This example searches among 12 crystals of space group I-4. The goal is an effective electron mass of 0.99 mₑ, within 0.09 mₑ. Each run calculates one candidate with PBEsol in GPAW 26.7.0. We already know the band gap of every candidate from earlier calculations. The values are as follows.

```
candidate   band gap (eV)
AlAg2BSe4            1.23
GaAg2BS4             1.47
ScAsO4               4.53
Cd4TeSeS2            0.67
ZnCdC4S4N4           3.53
InPS4                2.25
MgAg2SiTe4           0.83
ZrHfSiGeO8           4.14
YV2BiO8              2.32
Ag2HgGeS4            0.33
LiGa2AgSe4           1.18
SiPbS4               0.86
```

For crystals of space group I-4, earlier results link the two properties: a larger band gap mostly comes with a larger effective electron mass. This tells us which candidate to try.

The first candidate is YV2BiO8. Its effective electron mass comes out as 2.22 mₑ. Too high. We move to a smaller band gap and choose Ag2HgGeS4 (0.33 eV). This gives 0.06 mₑ. A linear estimate from the last two results gives a band gap of about 1.19 eV. Among the crystals left, LiGa2AgSe4 is nearest, at 1.18 eV. There we get 0.14 mₑ. Too low. We move to a larger band gap and choose InPS4 (2.25 eV). This gives 0.35 mₑ. Summary of the search. Lower bound on the band gap: 2.25 eV. Upper bound: 2.32 eV. Both bounds follow from the results so far and the search rule. Untried candidates in this range: none. Closest result: InPS4, with 0.35 mₑ.